Which of 15 crystals of four elements has an effective hole mass of 1.21 mₑ, to within 0.06 mₑ, is determined by calculating one candidate after another with HSE06 in the unnamed code.

Earlier calculations provide the minimum direct gap of every candidate, as summarised in the table below.

\begin{tabular}{lrr}
\hline
candidate & structure & minimum direct gap (eV) \\
\hline
BaZrAl2O6 & R32 & 4.66 \\
ZrSnPb2O6 & Pmm2 & 3.96 \\
ScGaB2O6 & R-3 & 6.67 \\
AlIn2AsP2 & Cm & 1.71 \\
BaCaTi2O6 & Pmm2 & 3.98 \\
LuScB2O6 & R-3 & 6.59 \\
Y2ScAlO6 & C2/m & 5.89 \\
Ba3ZnP2O & P4/mmm & 1.24 \\
ThZrTiO6 & Cm & 5.12 \\
TaNbAg2O6 & R3 & 3.65 \\
Ga6SbAsP4 & C222 & 1.52 \\
LiYRhSb & F-43m & 1.34 \\
GaIn2AsP2 & Cm & 1.20 \\
ScInB2O6 & R-3 & 6.30 \\
BaTiAl2O6 & R32 & 3.09 \\
\hline
\end{tabular}

For crystals of four elements, a larger minimum direct gap has been found in earlier results to go mostly with a larger effective hole mass, and the selection was guided accordingly.

The first candidate is Ga6SbAsP4, for which an effective hole mass of 0.19 mₑ is obtained. This result is too low, so a crystal with a larger minimum direct gap is taken next: ThZrTiO6, with a minimum direct gap of 5.12 eV. It gives 1.51 mₑ. Based on a straight line through the last two values, the target lies at a minimum direct gap of approximately 4.30 eV. The closest candidate not yet calculated is BaCaTi2O6, at 3.98 eV, and its result is 1.20 mₑ. As this value lies within the tolerance of the target, the search among the crystals was concluded with this candidate.